**Determination of the strain along [100] under uniaxial stress at which GaIn3Pt2 (P-4m2) attains a specified density**

This entry determines, by calculations with PBE in GPAW 26.7.0, the strain along [100] under uniaxial stress that brings the density of GaIn3Pt2 (P-4m2) to 10.370 g/cm³ within 0.004 g/cm³. The settings open to calculation are restricted to -2, -1, 0, +1 and +2 %.

The search begins at -2 %, which gives 10.426 g/cm³.
It is known that stretching a crystal usually lowers its density. With the current value too high, the appropriate next setting is therefore -1 %, giving 10.398 g/cm³.
Drawing a straight line through the two latest results gives roughly 0.0 %. The run is made at 0 %, the nearest available, and returns 10.372 g/cm³.
This falls within the tolerance of the target, so the search ends.